This search covers 11 crystals of space group Pm-3m. The goal is a heat capacity at 300 K of 26.2 J/(K·mol of atoms), within 0.3 J/(K·mol of atoms). Candidates are calculated one at a time with PBEsol in Quantum ESPRESSO 7.5. The mean nearest-neighbour distance of each candidate was calculated earlier. The next table gives these values.

| candidate | mean nearest-neighbour distance (Å) |
|---|---|
| Sc3InC | 2.44 |
| CsRb3Br4 | 3.47 |
| Sr4Se3S | 3.07 |
| YTi3N4 | 2.19 |
| Sr3CaSe4 | 3.06 |
| K4H3Cl | 2.93 |
| Zr3NbC4 | 2.30 |
| HgPb3F8 | 2.46 |
| CsK3F4 | 2.76 |
| Zr3HfN4 | 2.27 |
| Rb4IBr3 | 3.49 |

Earlier results for crystals of space group Pm-3m show a trend. Those with a larger mean nearest-neighbour distance mostly have a higher heat capacity at 300 K. We use this to choose the next candidate.

Zr3HfN4 is calculated first. Its heat capacity at 300 K is 20.0 J/(K·mol of atoms).

Too low. We move to a larger mean nearest-neighbour distance and choose CsRb3Br4 (3.47 Å). The result is 26.3 J/(K·mol of atoms).

The search ends with CsRb3Br4. Its value of 26.3 J/(K·mol of atoms) meets the target of 26.2 J/(K·mol of atoms). It took two runs.